At which strain along [001] under uniaxial stress does the band gap of SiGeS4 (I-4) come to 2.284 eV, within 0.005 eV? Calculations with PBE in GPAW 26.7.0 answer this. You may choose from -1.5, 0, +1.5 and +3 %, and no other settings are possible.

The search begins at 0 %, which gives 2.320 eV. At this point the result is too high, but one run cannot show the direction. A second run at +1.5 % yields 2.287 eV. The target of 2.284 eV is now met within the tolerance, and the search is complete.